The aim is to find, by calculation with PBEsol in Quantum ESPRESSO, the pressure for which the volume per atom of TiMoCN (R3m) equals 9.654 Å³ within 0.020 Å³. Calculations are available at 0, 3, 6 and 9 GPa and at no other settings.

A first calculation is made at 0 GPa and returns 9.782 Å³. The value so far is too high. Since pressure lowers the volume per atom, the next setting is 6 GPa, which gives 9.605 Å³.

The linear estimate from the last two runs is about 4.3 GPa, and the nearest available setting, 3 GPa, yields 9.692 Å³. The neighbouring settings 3 GPa and 6 GPa bracket the target of 9.654 Å³, yet neither result lies within the tolerance. The closer of the two is 3 GPa, with 9.692 Å³. A straight line between the two results reaches the target at about 4.3 GPa.